Which of 9 crystals that contain germanium has a volume per atom of 14.64 Å³, within 0.80 Å³? To answer this, PBEsol calculations are run in VASP on one candidate after another. The following table gives the mean atomic mass of each candidate, which is known beforehand.

| candidate | mean atomic mass (u) |
|---|---|
| Si2GeC (I-42d) | 35 |
| BaZnGeSb2 (P-6m2) | 104 |
| CsGeBr3 (R3m) | 89 |
| ZnGeH6 (R-3) | 18 |
| Co4NiRuGe4 (P4/mmm) | 69 |
| Ge2Sn5Pb3 (R3m) | 136 |
| Ti3V3Si2Ge (P-6) | 47 |
| Ge2SnTe3 (I4/mmm) | 108 |
| Mg4GePb (P4/mmm) | 63 |

Earlier results suggest a useful rule for crystals that contain germanium: where the mean atomic mass is higher, the volume per atom is mostly larger as well. The search followed this rule in choosing candidates.

As a starting point, Mg4GePb is calculated, giving a volume per atom of 23.89 Å³.

Since the result lies above the target, the next candidate should have a lower mean atomic mass. This is Si2GeC, with 35 u, and its calculation gives 14.82 Å³.

With 14.82 Å³, Si2GeC meets the target of 14.64 Å³, and the search ends after two runs.